Among 11 crystals of space group C2/c, we look for one whose band gap equals 3.673 eV within 0.200 eV. Quantum ESPRESSO calculates the band gap at the PBE level for one candidate at a time. The structures are relaxed with PBEsol first and then used as they are. The table below lists the known mean atomic mass of each candidate.

```
candidate	mean atomic mass (u)
CaSiSnO5	33
KVSe2	62
NaNiSe2	60
MgTiO3	24
CsReN2F2	64
SiO2	20
MgSiO3	20
TiSiGe	50
SnO2	50
Cd2HgF6	60
Sc2Te3	95
```

Earlier results show a trend within crystals of space group C2/c. A higher mean atomic mass mostly comes with a smaller band gap, which points to the next candidate.

Starting with Cd2HgF6, we obtain 1.979 eV. To raise the value, we pick a crystal with a lower mean atomic mass, CaSiSnO5 at 33 u. It gives 3.471 eV. From the last two results, a linear estimate gives a mean atomic mass of about 29 u. The closest candidate left is MgTiO3 (24 u), which gives 3.560 eV. This crystal meets the target of 3.673 eV, so the search ends after three runs.